We sought the biaxial strain in the (001) plane at which the volume per atom of Ga3InCu4O8 (C2/m) reaches 11.12 Å³, within 0.02 Å³, using LDA calculations in the unnamed code. Runs can be carried out only at -1.6, -0.8, 0, +0.8 and +1.6 %, with no intermediate settings.

We began at 0 %, which yields 11.19 Å³. It is known that stretching a crystal usually gives it more volume. As the value reached so far is too high, the search moves to the side this points to, where -1.6 % gives 11.02 Å³. The linear estimate based on the last two runs is about -0.66 %, and the closest setting that can be used, -0.8 %, gives 11.11 Å³. The run at -0.8 % gives 11.11 Å³ and thus meets the target, which completes the search after three runs.